At which pressure does the change in volume per atom of CuO (P4_2/mmc) reach −6.61 %, within 0.20 %? I answer this question with calculations using CHGNet 0.3.0 in the chgnet package. Calculations are available only at the following settings: 2, 4, 6 and 8 GPa.

A first calculation at 4 GPa yields −3.13 %.

The result exceeds the target. To learn which way to proceed, I ran a second calculation at 2 GPa, with the result −1.63 %.

A linear estimate from the last two results places the target near 8.6 GPa. I therefore ran at 8 GPa, the closest setting available, which gives −6.47 %.

That is close enough to −6.61 %, and the search is complete.